Finding the thickness of a film with (100) faces that gives NbW8 (I4/mmm) its wanted work function

This search asks at which thickness of a film with (100) faces NbW8 (I4/mmm) reaches a work function of 4.040 eV, within 0.020 eV. The unnamed code with r2SCAN supplies the values. The available runs use 4.8, 9.5, 14.3 and 19 Å, and nothing lies in between.

A first run at 9.5 Å returns 4.352 eV.

The value is too high, but one run cannot tell us the direction. So we try 14.3 Å and obtain 4.354 eV.

Since the value moves away from the target, the search continues on the other side at 4.8 Å and finds 4.029 eV.

That is close enough to the target of 4.040 eV, and the search ends here.